The target is an in-plane stress of -8.86 GPa for Nb3AlC2 (P6_3/mmc), within 0.80 GPa. I varied the biaxial strain in the (0001) plane and calculated each setting with r2SCAN in the unnamed plane-wave code. I can only run it at -2, -1, +1 and +2 %.

At +1 %, the first result is 4.06 GPa.

Right now the value is too high. Since more stretching needs more tensile stress, I moved to -2 %. The value there is -9.05 GPa. That is within the tolerance, so the search stops here.